The band gap of K2TaNbO6 (Pm) depends on the strain along [001] under uniaxial stress. Using PBE in CP2K, we search for the setting that brings it to 1.75 eV, within 0.01 eV. The crystal structures had been relaxed with PBEsol before these calculations. Runs are available at 0, +1.5, +3 and +4.5 % and at no other settings.

At 0 %, the calculation yields 1.90 eV. An initial value above the target, obtained at the limit of the range, left settings on only one side to try. Next was +1.5 %: 1.83 eV. From the last two runs, a linear estimate gives about +3.2 %. The next run is made at +3 %, the setting closest to it, with the result 1.75 eV. This result lies within the tolerance of the target, and the search ends here.

The following table records each of the preceding runs, arranged in the order in which they were made.

```
strain (%)  band gap (eV)
0                    1.90
1.5                  1.83
3                    1.75
```